The aim here is a lattice parameter c of 6.4357 Å for CdS (wurtzite), to within 0.0100 Å, by adjusting the share of Cd replaced by Zn. Each trial is a calculation with PET-OMat-S in UPET. It helps to keep in mind that the calculations cover just 0, 33.3, 66.7, 83.3 and 100 %, and nothing beyond these settings.

A first calculation at 0 % yields 6.8324 Å. The first run already used a setting at one end of the available range, and its result came out too high. That leaves only settings on one side to try, so the next run uses 66.7 %. It gives 6.4632 Å.

Continuing in the same direction, to 83.3 %, gives 6.3902 Å, since the previous step had not gone far enough. The target of 6.4357 Å lies between the results for 66.7 % and 83.3 %, two neighbouring settings, but neither of them comes within the tolerance. The closer of the two is 66.7 %, with 6.4632 Å. A straight line drawn between the two results would reach the target at about 73 %.